The target is a minimum direct gap of 0.408 eV for Zn2Cd3Se5 (R3m), within 0.007 eV, and the setting to be found is the biaxial strain in the (11-20) plane. All runs use PBEsol in VASP 6.6.1. Calculations can be run only at the following settings: 0, +0.5, +1 and +1.5 %.

The first run, at 0 %, gives 0.550 eV. The starting setting sat at the edge of what is available, and the value it produced is too high. That leaves only settings on one side. Running +0.5 % next gives 0.504 eV. A straight line through the last two runs reaches the target at about +1.54 %. The nearest available setting is +1.5 %, which gives 0.411 eV. The value falls within the tolerance of the target, which completes the search in three runs.

The runs discussed so far are summarized below, in the sequence in which they were performed.

```
strain (%)  minimum direct gap (eV)
0                             0.550
0.5                           0.504
1.5                           0.411
```